Target: a transverse speed of sound of 4.09 km/s, within 0.10 km/s. Candidates: 10 crystals with the rock-salt structure. Each is calculated in turn with SevenNet-l3i5 in SevenNet 0.13.0. Known mean atomic mass of the candidates:

| candidate | mean atomic mass (u) |
|---|---|
| InN | 64.4 |
| GdBi | 183.1 |
| InAs | 94.9 |
| SiC | 20.0 |
| InS | 73.4 |
| InP | 72.9 |
| ZrSi | 59.7 |
| ZrN | 52.6 |
| NbP | 61.9 |
| InC | 63.4 |

Earlier results for crystals with the rock-salt structure suggest that a higher mean atomic mass usually comes with a lower transverse speed of sound. The search uses this.

InC comes first. Its transverse speed of sound is 1.47 km/s. That is too low, so the next candidate has a lower mean atomic mass: SiC, at 20.0 u. It gives 6.85 km/s. By a straight line through the two latest results, the target lies near a mean atomic mass of 42.3 u. ZrN, at 52.6 u, is nearest and gives 4.12 km/s. This crystal meets the target of 4.09 km/s, and the search ends after three runs.